Selecting from crystals that contain gallium by minimum direct gap

We searched 9 crystals that contain gallium for one with a minimum direct gap of 1.82 eV, to within 0.09 eV. Candidates were calculated one after the other with r2SCAN in VASP.

The following table lists the volume per atom of each candidate, taken from earlier calculations.

```
candidate,structure,volume per atom (Å³)
Ba3Ga2O6,I4/mmm,15.48
Al2Ga3InN6,R3,11.68
AlGaIn4Sb2As4,P3m1,28.69
Al2GaInN4,P-4m2,11.83
ScAl2GaO6,P-3m1,9.96
GaCuSiO4,C2/m,10.18
Ga3InP4,P-4m2,21.53
Y5GaN6,P-6m2,16.31
Ga2CuAsS2,I-4m2,19.98
```

For crystals that contain gallium, earlier results indicate that the minimum direct gap is mostly smaller where the volume per atom is larger. The choice of candidates follows this trend.

We started with ScAl2GaO6, which gives 4.14 eV. This is too high, so the next candidate should have a larger volume per atom. We chose Ga3InP4, with a volume per atom of 21.53 Å³, which gives 1.77 eV. The search is complete: this is the crystal being looked for.